### A survey of crystals that contain copper for a chosen Young's modulus

Out of 15 crystals that contain copper, we look for a crystal whose Young's modulus comes to 138.2 GPa, allowing 3.0 GPa. Its Young's modulus is computed candidate by candidate with EAM in LAMMPS 22 Jul 2025.

Before the search begins, it helps to recall the mean nearest-neighbour distance of each candidate, which earlier calculations have already provided. These values are given in the following table.

```
candidate   structure  mean nearest-neighbour distance (Å)
NiCu3Pt2           Cm                                2.529
Al5Cu            R-3c                                2.806
CuPd3            Pmmm                                2.684
CoCuAu2Pd2         Pm                                2.660
Co2NiCu3        P-3m1                                2.508
CuAgPt2        P4/mmm                                2.690
CoNiCuPt         P4mm                                2.521
Co3NiCu4       P4/mmm                                2.516
Fe3Cu5           P4mm                                2.541
NiCu2Pt          C2/m                                2.508
Co3Ni4Cu         P4mm                                2.493
FeNi2Cu           R3m                                2.502
CuAgPd2          C2/m                                2.709
CoNiCu3Pt        P3m1                                2.523
NiCu4            C2/m                                2.533
```

Earlier results for crystals that contain copper show that those with a larger mean nearest-neighbour distance mostly have a lower Young's modulus. This trend guides the choice of which candidate to try next.

The search begins with CoNiCuPt, which yields 152.5 GPa. That result is too high, so a crystal with a larger mean nearest-neighbour distance comes next: Fe3Cu5, whose mean nearest-neighbour distance is 2.541 Å. It gives 102.8 GPa. A straight line through the last two results puts the target at a mean nearest-neighbour distance of about 2.527 Å. Of the candidates left, NiCu3Pt2 comes nearest, at 2.529 Å, and it gives 137.3 GPa. This is within the tolerance around the target of 138.2 GPa, so the crystal sought has been found.